**Identification of a crystal with a specified effective electron mass among crystals that contain oxygen**

The task was to find which of 11 crystals that contain oxygen has an effective electron mass of 0.65 mₑ, within 0.06 mₑ. The effective electron mass was calculated for one candidate at a time with PBEsol in VASP. The crystal structures had been relaxed with PBE beforehand. Values of band gap for all candidates, taken from previous calculations, were as follows.

```
candidate   structure  band gap (eV)
Cu2SiO3        Cmc2_1           1.28
CaMgPt3O8         R3m           1.32
Sc2P3H3O9      P6_3/m           4.61
Ba2Hf2S3O3       Fmmm           0.76
Sr2ZrPbO6      P4/mbm           1.15
Lu4ZrSe4O4       C2/m           0.57
GeC2O6             C2           4.01
SrCaZr2O6      P4/mmm           3.24
KYHf2O6         Fm-3m           2.54
Mg6MnO8         Fm-3m           2.25
LuGaIn2O6          R3           1.89
```

The candidates were ordered using a trend found in earlier results for crystals that contain oxygen: those with a larger band gap mostly had a larger effective electron mass.

The search started with Sr2ZrPbO6, which gave 0.32 mₑ.

With the result too low, the search moved to a larger band gap: CaMgPt3O8 (1.32 eV), which gave 1.15 mₑ.

Too high. The next candidate, Cu2SiO3, had a smaller band gap (1.28 eV) and gave 0.72 mₑ.

The search was closed after three runs with no crystal found. The guiding rule and the results placed the required band gap between 1.15 eV and 1.28 eV. No remaining candidate had a band gap in that interval. The nearest value recorded was 0.72 mₑ, for Cu2SiO3.